This search asks which strain along [0001] under uniaxial stress gives MgZnO2 (R-3m) a minimum direct gap of 2.145 eV, to within 0.010 eV. Each step is an LDA calculation in the unnamed code. The atomic positions and cell shapes are relaxed beforehand with PBEsol. Only the settings -2, -1, 0, +1 and +2 % are available for calculation.

The search opens at 0 % with a result of 2.253 eV. We are above the target but cannot yet tell which way to move, so the next run uses -2 % and returns 2.352 eV. A linear estimate from the last two results points to about +2.2 %. We run the closest setting, +2 %, and get 2.138 eV. This one is within the tolerance, and the search finishes.